Among 12 crystals with the rock-salt structure, one is sought whose volume per atom equals 10.5 Å³ within 1.0 Å³. The candidates are calculated one after the other with MS2 in VASP. For each candidate, the already known mean atomic mass is listed below.

<table>
<tr><th>candidate</th><th>mean atomic mass (u)</th></tr>
<tr><td>KF</td><td>29.0</td></tr>
<tr><td>InSb</td><td>118.3</td></tr>
<tr><td>ScN</td><td>29.5</td></tr>
<tr><td>YbTe</td><td>150.3</td></tr>
<tr><td>SnSe</td><td>98.8</td></tr>
<tr><td>BaTe</td><td>132.5</td></tr>
<tr><td>GeSe</td><td>75.8</td></tr>
<tr><td>ScAs</td><td>59.9</td></tr>
<tr><td>CdS</td><td>72.2</td></tr>
<tr><td>BP</td><td>20.9</td></tr>
<tr><td>RbI</td><td>106.2</td></tr>
<tr><td>TaP</td><td>106.0</td></tr>
</table>

Earlier results for crystals with the rock-salt structure show that those with a higher mean atomic mass mostly have a larger volume per atom. This guides the choice of candidates.

The search begins with RbI. Its volume per atom is calculated to be 51.0 Å³. The value is too high. Taking KF next, whose mean atomic mass is 29.0 u and thus lower, gives 19.1 Å³. The result lies above the target. The next choice is therefore BP, whose mean atomic mass of 20.9 u is lower. Its result is 9.8 Å³. The search is thus complete: this crystal meets the requirement within the tolerance.